At which pressure does Li8HfO6 (R-3) attain a change in volume per atom of -9.08 % (tolerance 0.30 %)? This is addressed with PBEsol calculations performed in Quantum ESPRESSO. Calculations are available only at the following settings: 3, 6, 9 and 12 GPa.

The first run, at 6 GPa, gives -5.12 %.

Since the value is too high and its dependence on the setting is unknown, a second point at 3 GPa is calculated: -2.73 %.

From a straight line through the last two runs, the target lies at about 11.0 GPa. The run at 12 GPa, the closest available setting, gives -9.18 %.

This meets the target of -9.08 % within tolerance, and the search stops.